The task is to find the biaxial strain in the (110) plane at which GaInAg2Se4 (I-4) has a mean nearest-neighbour distance of 2.4805 Å. A result within 0.0020 Å counts. We use PBEsol in GPAW. Keep in mind that we cannot pick any setting we like. Runs exist for -2.4, -1.2, 0, +1.2 and +2.4 % and nothing else.

Run one, at 0 %, gives 2.5006 Å.

We are too high at the moment. Recall that stretching a crystal usually moves its atoms apart. This points us to −2.4 %, which gives 2.4814 Å.

This is within the tolerance, and the search ends. In total we made two runs.